## Finding the share of Cd replaced by Zn that gives CdTe (zinc blende) the wanted volume per atom

At which share of Cd replaced by Zn does the volume per atom of CdTe (zinc blende) come to 33.63 Å³, within 0.40 Å³? We answer this with PBEsol calculations in Quantum ESPRESSO 7.5. Calculations are only available at the following settings: 0, 25, 50, 75 and 100 %.

The first run, at 0 %, gives 34.37 Å³.

A first run at the outermost setting gave a value that was too high. The only way to go from there is toward the other end, so we tried 25 % next and got 32.62 Å³.

The target of 33.63 Å³ lies between the results for 0 % and 25 %, which are neighbouring settings, but neither is within the tolerance. The closer one is 0 %, with 34.37 Å³. A straight line between the two results reaches the target at about 11 %.